At which biaxial strain in the (11-20) plane does the minimum direct gap of Al3As2P (P3m1) reach 1.72 eV, within 0.01 eV? Runs with PBE in GPAW answer this. The available settings are 0, +0.5, +1 and +1.5 %. No other setting can be run.

A first run at +1 % yields 1.81 eV.

That is too high, and one run does not show which way to go, so a second run follows at +1.5 %. It gives 1.72 eV. This is within the tolerance. The search is complete after two runs.